## Finding the biaxial strain in the (001) plane that gives TaSF2 (P4/mmm) a chosen density

At which biaxial strain in the (001) plane does the density of TaSF2 (P4/mmm) reach 5.498 g/cm³, within 0.010 g/cm³? Calculations with PET-MAD-S 1.6 in UPET answer this. Calculations are available only at the following settings: -1, 0, +1 and +2 %.

At 0 %, the first calculation gives 5.393 g/cm³.

The value so far is too low. Since stretching a crystal usually lowers its density, the next setting should lie on the side this indicates, so we try −1 %. It gives 5.496 g/cm³.

This lies close enough to the target, and we stop here.